For AgIO4 (I-42m), we search for the thickness of a film with (110) faces at which the electron affinity equals 5.96 eV within 0.02 eV. All runs use PBEsol in CP2K 2026.2. We take the crystal structures from an earlier relaxation with PBE. Runs are possible at 3.7, 7.4, 11.1 and 14.7 Å, and at no other setting.

We start at 11.1 Å and obtain 6.35 eV. Since the value is too high and the direction unknown, we add a run at 14.7 Å. It returns 6.41 eV. The value drifts away from the target, so we switch to 7.4 Å. The result is 6.14 eV. The value approaches the target without reaching it, so we run at 3.7 Å. The result is 5.95 eV. That is close enough to the target 5.96 eV, and the search ends. It takes four runs in total.